This search asks which biaxial strain in the (001) plane gives Ga2O3 (C2/m) a mean nearest-neighbour distance of 1.8805 Å, with a tolerance of 0.0010 Å. The answer comes from a series of calculations with PBE in VASP. Only -1.5, 0, +1.5 and +3 % are available as settings for the runs, and any answer must be chosen from among them.

Our first calculation, at 0 %, yields 1.8897 Å. Because the current value is too high, we need to push it the other way. Here a basic physical fact helps: stretching a crystal usually moves its atoms apart. Following it, we choose −1.5 % and obtain 1.8805 Å. The run at −1.5 % gives 1.8805 Å, which meets the target, and the search ends here after two runs.